Target: a density of 9.80 g/cm³ for Ag (fcc), within 0.05 g/cm³, set by share of Ag replaced by Cu. Runs use r2SCAN+D3(BJ)-ATM in the unnamed plane-wave code. Runs can be performed at 0, 25, 62.5, 75 and 100 % and at no other setting.

The search begins at 75 %, giving 9.67 g/cm³. Too low, with no direction known from one run. A second run at 62.5 % gives 9.80 g/cm³. This meets the target within the tolerance, and no further runs are needed.